Which biaxial strain in the (001) plane gives SiGe3O8 (Immm) the band gap I want

This page records a search for the biaxial strain in the (001) plane that brings the band gap of SiGe3O8 (Immm) to 4.81 eV (tolerance 0.05 eV), using GLLB-SC in GPAW 26.7.0. I used structures that had already been relaxed with PBE. I have -3, -2, -1 and 0 % to choose from when setting up runs, and nothing in between.

First run: 0 %, result 3.87 eV. The next run uses -1 % and gives 4.17 eV. I chose it because the first run, made at the extreme setting, gave a result that was too low, so only settings on one side were left. The linear estimate from the last two points is about -3.1 %. I ran the closest available setting, -3 %, and got 4.79 eV. The target of 4.81 eV is met within the tolerance, and the search stops.